We look for the pressure that brings the lattice parameter c of TaRu2W (Pmmm) to 5.6039 Å. A deviation of 0.0070 Å is allowed. The method is PBEsol, in VASP. The available settings are 0, 5, 10, 15 and 20 GPa, and no others.

The calculation at 10 GPa comes first. It gives 5.6744 Å.

So far the value is too high. Since pressure usually shortens the lattice parameters, we move to 15 GPa. The result is 5.6396 Å.

The last two runs give a straight line. It reaches the target at about 20.1 GPa. We run at 20 GPa, the nearest setting, and get 5.6033 Å.

That is close enough. The search took three runs.